At which pressure does the basal-plane lattice thermal conductivity at 300 K of CaMg2As2 (P-3m1) reach 6.74 W/(m K), within 0.10 W/(m K)? Calculations with PET-OMat-S in UPET 0.3.1 answer this. Only the values 0, 1, 2, 3 and 4 GPa can be sampled in the calculations.

The starting point is 0 GPa. It gives 5.67 W/(m K). Run one used the outermost setting, and the value came out too low. The remaining settings are all on one side. The search moved to 2 GPa. This run gave 6.73 W/(m K). The result is within the tolerance, so the search stops. In total we made two runs.